## Lattice parameter a of K2S (antifluorite) as a function of share of S replaced by Se

At which share of S replaced by Se does the lattice parameter a of K2S (antifluorite) come to 7.3476 Å, within 0.0100 Å? Runs with PBEsol in VASP were made to find out. The set of settings was fixed in advance at 0, 25, 50, 75 and 100 %, so runs could be made at these values only.

At 100 %, the first run gave 7.6190 Å.

With the first run already at the end of the available settings and its result too high, only one side was left to search. The run at 50 % followed and gave 7.4810 Å.

The last two runs, joined by a straight line, met the target near 2 %. The next run used 0 %, as near as was available, and gave 7.3430 Å.

This was close enough to 7.3476 Å, and the search was closed after three runs.

The runs were made in the following order.

| share replaced (%) | a (Å) |
|---|---|
| 100 | 7.6190 |
| 50 | 7.4810 |
| 0 | 7.3430 |